The search covers 14 films with (11-20) faces, and ends when a candidate with an electron affinity of 3.797 eV, within 0.080 eV, is found. Each PBE calculation is done in CP2K. These calculations start from structures that had already been relaxed with PBEsol. The band gap of each candidate, known from earlier calculations, is listed below.

```
candidate         crystal structure              film  band gap (eV)
VAlC2(11-20)                    R3m             6.5 Å            0.6
CaMgTe2(11-20)                 P3m1             4.7 Å            2.2
Ge(11-20)                       R-3  12.3 Å, H-capped            0.3
ScInSe3(11-20)             P6_3/mmc             4.3 Å            1.5
Ga2SbAs(11-20)                  R3m            10.4 Å            0.6
Li2HCl(11-20)                  R-3m            11.6 Å            3.8
HfSiC2(11-20)                  P3m1             8.3 Å            1.0
Si2Ge(11-20)                   P3m1   5.9 Å, H-capped            1.6
Al2AsP(11-20)                   R3m             5.9 Å            0.3
PbHCl(11-20)               P6_3/mmc             5.9 Å            0.6
Si3Ge(11-20)                    R3m   9.7 Å, H-capped            1.2
TaPC2(11-20)                    R3m             6.1 Å            0.1
La2ScAlO6(11-20)                R-3            11.1 Å            3.7
Pb3TeSeS(11-20)                P3m1             4.3 Å            1.5
```

The choice is guided by earlier results for films with (11-20) faces: in these, the electron affinity is mostly smaller where the band gap is larger.

1. The search starts with Pb3TeSeS(11-20), which gives 3.254 eV.
2. This is too low, so a crystal with a smaller band gap is tried next: VAlC2(11-20), whose band gap is 0.6 eV. It gives 3.853 eV.

With this result the crystal sought has been found, and the search ends.